I tried to determine the strain along [001] under uniaxial stress at which W2Mo2SeS7 (Cm) reaches a transverse strain of -0.16 %, allowing a deviation of 0.02 %. All runs were done with PBE+D3(BJ) in GPAW. I could only run the calculations at -1, -0.5, +0.5 and +1 %.

For a starting point I chose +0.5 %. This gave -0.08 %.

The value so far was too high. Since a crystal that is stretched in one direction usually shrinks across it, I moved to +1 %, which gave -0.17 %. That is close enough to the target of -0.16 %, and the search ended after two runs.